Selection among films with (100) faces by maximum atomic spin moment

We sought, among 8 films with (100) faces, one with a maximum atomic spin moment of 1.898 μB, within 0.040 μB. The maximum atomic spin moment was calculated for one candidate at a time, using optB86b-vdW in VASP. The crystal structures used here had previously been relaxed with PBEsol.

Below, the candidates are listed together with their density of states near the Fermi level, taken from earlier calculations.

| candidate | crystal structure | film | DOS within 0.2 eV of the Fermi level (states/eV per atom) |
|---|---|---|---|
| MnCrAl2Ge2(100) | – | 8 Å, Cr at the surface | 0.55 |
| HfMnAl2Ge2(100) | – | 8 Å, Hf at the surface | 0.53 |
| MgMnGe(100) | P4/nmm | 9.6 Å | 0.69 |
| MnAlGe(100) | P4/nmm | 7.7 Å | 0.67 |
| TiVNiGe(100) | Pmn2_1 | 6.3 Å | 1.12 |
| Co4Pd3(100) | C2/m | 15.6 Å | 1.04 |
| MnAl2FeGe2(100) | – | 8 Å, Fe at the surface | 0.63 |
| Co3B(100) | Pnma | 7.6 Å | 1.02 |

The choice of the next candidate was based on earlier results for films with (100) faces, in which a higher density of states near the Fermi level mostly accompanies a smaller maximum atomic spin moment. For MgMnGe(100), the first candidate, the calculated maximum atomic spin moment is 2.718 μB. With the value above the target, we turned to Co4Pd3(100), whose density of states near the Fermi level is higher at 1.04 states/eV per atom, giving 1.881 μB. With this result within the tolerance, the crystal meets the target of 1.898 μB, and no further candidates were examined.